Question: at which strain along [100] under uniaxial stress does the maximum atomic spin moment of SrMnCO2 (Pmmm) reach 1.774 μB, within 0.010 μB? We answer this with PBEsol calculations in VASP 6.6.1. Only the settings -1, 0, +1 and +2 % are available for runs.

We start at 0 %. The result is 1.850 μB. Too high so far. We do not yet know which way to move, so we test +2 %. This gives 1.982 μB. Drawing a straight line through the last two results gives about -1.2 %. The next run is at -1 %, the nearest option. The result is 1.778 μB. This matches 1.774 μB within the tolerance. No further runs are needed.

All runs from this page are collected here. They appear in the order they were made.

```
strain (%)	max. spin moment of an atom (μB)
0	1.850
2	1.982
-1	1.778
```